## Biaxial strain in the (0001) plane needed for a given longitudinal speed of sound in SrGaGeH (P3m1)

At which biaxial strain in the (0001) plane does the longitudinal speed of sound of SrGaGeH (P3m1) reach 4.50 km/s, within 0.01 km/s? Calculations with PBEsol in Quantum ESPRESSO answer this. We can run at 0, +1, +2 and +3 %. No other settings are possible.

The search begins with a run at 0 %, which gives 4.60 km/s. The first run at an extreme setting gave a value that was too high. This leaves settings on one side only. We therefore try +1 %. The result is 4.50 km/s. This falls within the tolerance of the target value, 4.50 km/s. The search ends after two runs.